Among 9 crystals that contain iridium, we look for a crystal whose formation energy equals -1.43 eV/atom within 0.05 eV/atom. Each candidate is calculated in turn with PBEsol in the unnamed plane-wave code.

We list the known mean atomic mass of all candidates below.

| candidate | structure | mean atomic mass (u) |
|---|---|---|
| Ti4Ni3IrSi4 | Pm | 56.0 |
| Ta2Pd5Ir5 | P2/c | 154.6 |
| Ga3Co2Ir | P4/mmm | 86.5 |
| Mn2CoIrGe2 | P-6m2 | 84.4 |
| Ca2Ir3O8 | R-3m | 60.4 |
| TaCo2Ir | P4/mmm | 122.8 |
| TaNi6Ir2Si3 | Pm | 83.5 |
| IrWO5 | Amm2 | 65.2 |
| Sr3ZrIrO7 | I4mm | 54.9 |

Earlier results for crystals that contain iridium show that those with a higher mean atomic mass mostly have a higher formation energy, and this trend guides the choice among the candidates.

A first calculation for Mn2CoIrGe2 gives -0.17 eV/atom.

To bring the value down, we select Sr3ZrIrO7, whose mean atomic mass of 54.9 u is lower, and obtain -2.54 eV/atom.

The straight line through the last two results meets the target at a mean atomic mass of about 68.7 u, so IrWO5, with 65.2 u, comes next. It gives -1.44 eV/atom.

This crystal therefore matches the target of -1.43 eV/atom, and the search stops after three runs.